At which share of As replaced by P does GaAs (zinc blende) reach a Debye temperature of 353.7 K, within 5.0 K? We settle this with MACE-MPA-0 calculations done in MACE. The available settings are 0, 25, 50, 75 and 100 %, and any answer must come from this list.

The search begins at 100 %, with a result of 386.5 K.

The first run already used the setting at the end of the range, and its value came out too high. Only settings on one side remain, so the next run used 75 %, which gave 374.5 K.

A linear estimate from the two most recent runs gives about 32 %. The nearest available setting is 25 %, which yields 328.6 K.

Taking a straight line through the last two runs, we expect the target near 52 %. The run at 50 %, the nearest setting available, gives 355.1 K.

That result falls inside the tolerance, and the search ends after four runs.